### The biaxial strain in the (0001) plane at which CoNiCu2 (P3m1) attains a prescribed density

The density of CoNiCu2 (P3m1) is to be brought to 9.168 g/cm³, within 0.020 g/cm³, by choosing the biaxial strain in the (0001) plane. Calculations use PBE in SIESTA. Only the settings -3, -2, -1 and 0 % are available for calculation.

The search starts at -1 %, which gives 9.030 g/cm³. The search has so far given a value that is too low. We used the fact that stretching a crystal usually lowers its density to choose the next setting. That setting is -2 %. The result is 9.160 g/cm³. This is within the tolerance. The search is complete.